At which number of layers does LiHO (P4/nmm) reach an ionisation energy of 4.91 eV, within 0.01 eV? We answer this with PBE+D3(BJ) calculations in ABINIT. Any run has to use one of 1, 2, 3 and 4 layers.

The first run, at 2 layers, gives 4.99 eV. The value is above the target. With only one point, the direction is unclear, so we try 1 layer and get 5.11 eV. The last step did not help, so the other side is tried at 4 layers, giving 4.91 eV. Since this falls within the tolerance, no further run is needed.

The following table gives each run in turn, from first to last.

```
layers  ionisation energy (eV)
2                         4.99
1                         5.11
4                         4.91
```